The transverse speed of sound of crystals of three elements and a search for a chosen value

Here we search 10 crystals of three elements for one whose transverse speed of sound comes to 1.60 km/s within 0.06 km/s. Calculations with PET-OMat-S in UPET are run for one candidate at a time. For each candidate, the volume per atom is known from previous calculations. These values are collected here.

\begin{tabular}{lrr}
\hline
candidate & structure & volume per atom (Å³) \\
\hline
VNiPd & Imm2 & 12.989 \\
AlFe3C & Pm-3m & 10.420 \\
Al2CoCu & Heusler & 12.398 \\
FeMo4S8 & F-43m & 18.021 \\
In2SeS & Pmn2\_1 & 27.857 \\
Hf3W5N8 & Pmm2 & 10.690 \\
NbW2Mo & P4mm & 16.533 \\
KTiH3 & cubic perovskite & 12.884 \\
LiMgSb & P6\_3mc & 24.633 \\
TaVP2 & Imm2 & 14.690 \\
\hline
\end{tabular}

For crystals of three elements, earlier results show that the volume per atom and the transverse speed of sound mostly move in opposite directions, so that a larger volume per atom goes with a lower transverse speed of sound. We used this trend to pick the next candidate. We begin the search with KTiH3 and obtain a transverse speed of sound of 3.44 km/s. This is too high, so we next take a crystal with a larger volume per atom: LiMgSb, whose volume per atom is 24.633 Å³. It gives 2.18 km/s. Since we are above the target, we look for a larger volume per atom. For In2SeS it is 27.857 Å³, and the result is 1.61 km/s. This crystal is therefore the one we set out to find, with 1.60 km/s as the target, and no further candidates needed checking.